# Setting the lattice parameter a of WMoAs2P2 (Cm) by adjusting the share of As replaced by Te

The task is to find the share of As replaced by Te at which WMoAs2P2 (Cm) has a lattice parameter a of 11.5259 Å, to within 0.0040 Å. The lattice parameter a is calculated with r2SCAN in VASP. Calculations can only be carried out at the following settings: 0, 8.33, 12.5 and 25 %.

At 12.5 %, the first calculation gives 11.5356 Å. Since the result is too high and one point alone does not give a direction, a second run follows at 8.33 %. The result is 11.5175 Å. Between the neighbouring settings 8.33 % and 12.5 % the result passes the target of 11.5259 Å, but neither of them lands within the tolerance. Of the two, 8.33 % comes closest, giving 11.5175 Å. Drawing a straight line between the two results, the target would be reached at about 10.3 %.